At which shear strain ε_xy does the shortest interatomic distance of Nb (bcc) come to 2.802 Å, within 0.002 Å? LDA calculations in the unnamed code were used to find out. No runs could be made outside the settings 0, +0.29, +0.57, +0.86, +1.14, +1.43, +1.71 and +2 %.

At 0 %, the initial run yielded 2.813 Å.

The initial setting was at one end of the range, and the result was too high. All remaining candidates lay on one side of it. The next run used +0.57 % and gave 2.803 Å. That value lay within the tolerance, and the search was closed.